Which shear strain between [1-100] and [11-20] puts the mean nearest-neighbour distance of NbN (WC type) where we want it

To find the shear strain between [1-100] and [11-20] that brings the mean nearest-neighbour distance of NbN (WC type) to 2.2068 Å (within 0.0007 Å), I ran a series of PBEsol calculations with VASP 6.6.1. The choice is limited to 0, +1.2, +2.4 and +3.6 %, so any answer has to be one of those.

The first run, at 0 %, gives 2.2152 Å.

Too high on the first try, and that try was already at one end of the range. So the remaining candidates all lie on one side, and the next run uses +2.4 %, giving 2.2064 Å.

The result is within the tolerance around the target, which ends the search after two runs.

Between the runs, 2.2068 Å itself would be hit at around +2.29 %.